Target mean nearest-neighbour distance within crystals of space group I-42m

Among 13 crystals of space group I-42m, the search looks for a mean nearest-neighbour distance of 1.875 Å, within 0.030 Å. Each candidate is calculated in turn with PBEsol in the unnamed code. The candidates and their known mean atomic masses:

<table>
<tr><th>candidate</th><th>mean atomic mass (u)</th></tr>
<tr><td>BeAl2SiN4</td><td>18</td></tr>
<tr><td>Zn2AlAgO4</td><td>41</td></tr>
<tr><td>Cu3AsS4</td><td>49</td></tr>
<tr><td>ZnGa2S4</td><td>48</td></tr>
<tr><td>CdCu2SnTe4</td><td>109</td></tr>
<tr><td>SrZr2PbO6</td><td>57</td></tr>
<tr><td>SrCaRu2O6</td><td>43</td></tr>
<tr><td>CdAu2SiTe4</td><td>131</td></tr>
<tr><td>CdAg2GeTe4</td><td>114</td></tr>
<tr><td>Al3GaTe4</td><td>83</td></tr>
<tr><td>Ca2GaAgTe4</td><td>96</td></tr>
<tr><td>SrCu2SiS4</td><td>46</td></tr>
<tr><td>Zn2AlCuS4</td><td>44</td></tr>
</table>

The choice is guided by earlier results for crystals of space group I-42m: where the mean atomic mass is higher, the mean nearest-neighbour distance is mostly larger as well.

1. The search starts with Al3GaTe4, which gives 2.808 Å.
2. Too high. Next comes BeAl2SiN4, with a lower mean atomic mass of 18 u, giving 1.796 Å.
3. Below the target. A higher mean atomic mass is tried with Zn2AlAgO4 (41 u), which gives 1.891 Å.

This is the crystal that was sought, and the search ends.